We want to find the thickness of a film with (11-20) faces at which NiRu (R-3m) has a mean nearest-neighbour distance of 2.4310 Å, to within 0.0030 Å. The calculations use PBE in VASP 6.6.1. Calculations can be done at 3.9, 5.2, 6.6 and 7.9 Å and at no other settings.

The first run, at 5.2 Å, gives 2.4756 Å. The value is too high, and one run alone does not show the direction, so we add a run at 7.9 Å. Result: 2.4916 Å. Wrong direction. Going to the other side, at 3.9 Å, we get 2.4290 Å. This is within the tolerance, and no further runs are needed.